Finding the biaxial strain in the (10-10) plane that gives BaAg2S2 (P-3m1) a specified density

The task is to find the biaxial strain in the (10-10) plane at which the density of BaAg2S2 (P-3m1) reaches 6.210 g/cm³, within 0.020 g/cm³. This is answered by calculations with PBEsol in ABINIT 10.8.3. The settings for which runs can be made are limited to -3, -1.5, 0, +1.5 and +3 %. Values between or beyond these cannot be calculated.

Starting at 0 %, the calculation gives 6.012 g/cm³. With the value too low, the choice of the next setting follows from physics: stretching a crystal usually lowers its density. The run at −1.5 % gives 6.117 g/cm³. Drawing a straight line through the last two points puts the target near −2.8 %. The next run is therefore made at −3 %, the nearest available setting, and gives 6.223 g/cm³. The target is thus met within the tolerance, and the search concludes after three runs.